Biaxial strain in the (100) plane as a handle on the band gap of Si2GeO6 (C222)

Here's the question: at which biaxial strain in the (100) plane does the band gap of Si2GeO6 (C222) reach 4.26 eV, to within 0.02 eV? We answer it with PBEsol calculations in GPAW with local orbitals. The runs available to us cover -1.2, 0, +1.2 and +2.4 %, and nothing in between.

We start at -1.2 % and get 4.50 eV. Look at where we started: an end of the range, and the value was already too high. Only one direction is left, so we go to 0 %, which gives 4.41 eV.

A straight line through the last two runs hits the target at about +2.0 %. The nearest available setting is +2.4 %, and there we get 4.06 eV. Put a straight line through the last two results and it crosses the target around +1.0 %. The closest setting on offer is +1.2 %, which gives 4.26 eV. So we are within the tolerance of the target and can stop here.